Which biaxial strain in the (010) plane gives TiW (Cmmm) a density of states near the Fermi level of 1.374 states/eV per atom, within 0.005 states/eV per atom? Runs with r2SCAN in the unnamed code are carried out until this is settled. Only the settings 0, +1, +2 and +3 % can be used in the calculations.

Starting at 0 %, the value comes out as 1.312 states/eV per atom. An extreme setting was tried first. Its result falls short of the target, which leaves settings on one side only. Next: +1 %, with 1.339 states/eV per atom. From the last two runs, a linear estimate gives about +2.3 %. The next run is made at +2 %, the setting closest to it, with the result 1.377 states/eV per atom. With this value the target of 1.374 states/eV per atom is met within the tolerance, and the search is finished.